This workflow searches 11 point defects in crystals that contain selenium for one whose change in volume per atom equals -0.7 % to within 0.1 %, calculating candidates one after another with rVV10 in the unnamed code.

For each candidate, the distance to the site's neighbours is known from previous calculations. The values are as follows.

| candidate | crystal structure | defect | mean distance to neighbours (Å) |
|---|---|---|---|
| Hf5Te3Se7 | P3m1 | Sn-doped, cell of 45 atoms | 2.96 |
| ZrMoSe4 | P-6m2 | P-doped, cell of 24 atoms | 2.56 |
| NbSnSeS3 | Cm | N-doped, cell of 36 atoms | 1.84 |
| Bi2Sb2Te3Se3 | R3m | Br-doped, cell of 40 atoms | 3.06 |
| Bi2Se3 | R-3m | Te-doped, cell of 35 atoms | 3.23 |
| HfTiSe2S2 | P3m1 | P-doped, cell of 24 atoms | 2.55 |
| Sn4Se7S | P3m1 | Sb-doped, cell of 36 atoms | 3.00 |
| Mo2Te3Se | P3m1 | 8.33% Sb | 2.82 |
| HfSe2 | CdI2 type | Sb-doped, cell of 27 atoms | 2.83 |
| W2Te3Se | P3m1 | 16.7% As | 2.56 |
| TaSe2 | R3m | Bi-doped, cell of 24 atoms | 3.01 |

In earlier results for point defects in crystals that contain selenium, crystals whose distance to the site's neighbours is larger mostly have a change in volume per atom that is larger, which serves as a guide for the selection. For P-doped ZrMoSe4, the first crystal calculated, the change in volume per atom is -1.3 %. The result falls short of the target, so the search moves to Mo2Te3Se with 8.33% Sb, whose distance to the site's neighbours of 2.82 Å is larger. It gives -0.7 %. This crystal satisfies the target within the tolerance, which ends the search after two runs.